Search over pressure for a target volume per atom in SrEuTi2O6 (I-42m)

The question for this part of the work was at what pressure the volume per atom of SrEuTi2O6 (I-42m) comes to 12.11 Å³, within 0.03 Å³. We answered it with PET-OMat-S calculations in UPET. Our runs are restricted to 0, 2, 4 and 6 GPa, which means any answer must come from among these points.

The first run, at 2 GPa, gave 12.03 Å³.

Since pressure lowers the volume per atom, and the value found so far was too low, the search shifted to 0 GPa, where the result was 12.17 Å³.

The search ended without a setting that meets the tolerance. The target of 12.11 Å³ lies between the results for the neighbouring settings 0 GPa and 2 GPa, but neither comes close enough, and the nearer of the two is 0 GPa with 12.17 Å³. A straight line between the two results reaches the target at about 0.9 GPa.